This report tracks a search: we vary the pressure for CdSe (wurtzite) until its lattice parameter a reaches 4.31 Å within 0.01 Å, calculating with PBEsol in VASP. We restrict the search to 0, 2, 4, 6 and 8 GPa, since the setup allows runs at these settings only.

We start at 4 GPa and get 4.21 Å.

The result so far is too low. Since pressure usually shortens the lattice parameters, the search moves to 0 GPa, which gives 4.31 Å.

That meets the tolerance, and the search for 4.31 Å ends here.